For K2S (antifluorite), the question is which strain along [111] under uniaxial stress brings the volume per atom to 34.987 Å³ within 0.020 Å³. Calculations with PET-OMat-S in UPET were used to find out. For this part of the report, the only settings that could be modelled were 0, +1, +2 and +3 %.

Starting at 0 % gives a value of 34.731 Å³.

It is known that stretching a crystal usually gives it more volume. As the result up to this point was too low, this pointed towards +2 %, which gave 34.984 Å³.

Since this is within the tolerance, the search stopped at this point, having taken two runs.